Which strain along [1-100] under uniaxial stress gives BiSbTe2 (P3m1) a density of 7.459 g/cm³, within 0.004 g/cm³? To find out, we ran LDA calculations in SIESTA at several settings. We were able to run the calculations at -1.2, 0, +1.2 and +2.4 %, and at no other settings.

At 0 %, the starting point, the result is 7.424 g/cm³. With the value too low, the choice of the next setting follows from the fact that stretching a crystal usually lowers its density. Accordingly, -1.2 % is tried next, and it yields 7.457 g/cm³. This lies within the tolerance, which completes the search.